We want the thickness of a film with (110) faces that brings the density of states near the Fermi level of AlCo (CsCl type) to 0.50 states/eV per atom, give or take 0.02 states/eV per atom. Calculations with LDA, run in GPAW 26.7.0, are used to find it. Runs can only be done at 5.9, 7.9, 9.9 and 11.9 Å. Nothing in between is available.

Starting at 7.9 Å, the result is 0.70 states/eV per atom. Too high so far. A second run at 5.9 Å is needed to see which way to move. Result: 0.85 states/eV per atom.

Moving that way took us away from the target. At 9.9 Å, on the other side, the result is 0.57 states/eV per atom. Right direction, too short a step. Moving on to 11.9 Å gives 0.49 states/eV per atom. This meets the target of 0.50 states/eV per atom to within the tolerance, and the search ends.